Among 15 sheets that contain vanadium, we look for one with a work function of 4.5 eV, within 0.1 eV. The work function is calculated with PBE+D3(BJ) using VASP 6.6.1, for one candidate after another.

Earlier calculations already give the mean nearest-neighbour distance of each candidate, as listed in the table below.

\begin{tabular}{lrr}
\hline
candidate & form & mean nearest-neighbour distance (Å) \\
\hline
NbVS4 & 2 layers & 2.39 \\
VSnSeS3 & 2 layers & 2.42 \\
V2CO2 & 2 layers & 1.82 \\
VTeSe & 2 layers & 2.55 \\
VPt3Se8 & 2 layers & 2.50 \\
VTe2 & turned 180°, Te over a deeper Te & 2.68 \\
TiVTe4 & 2 layers & 2.71 \\
VRhGe2Te6 & 2 layers & 2.59 \\
VCrS4 & 2 layers & 2.32 \\
VCl3 & 2 layers & 2.37 \\
HfVSe4 & 2 layers & 2.55 \\
Hf2VSe6 & 2 layers & 2.58 \\
TaVTe4 & 2 layers & 2.72 \\
VBrO & single layer & 2.14 \\
VSn2Se3S3 & 2 layers & 2.50 \\
\hline
\end{tabular}

The choice is guided by earlier results for sheets that contain vanadium. In these, a larger mean nearest-neighbour distance mostly comes with a smaller work function. We begin with NbVS4. Its work function comes out as 6.0 eV. This is above the target. A larger mean nearest-neighbour distance should help. TaVTe4 has a mean nearest-neighbour distance of 2.72 Å, and its result is 4.5 eV. That is close enough to 4.5 eV, and the search ends with this crystal.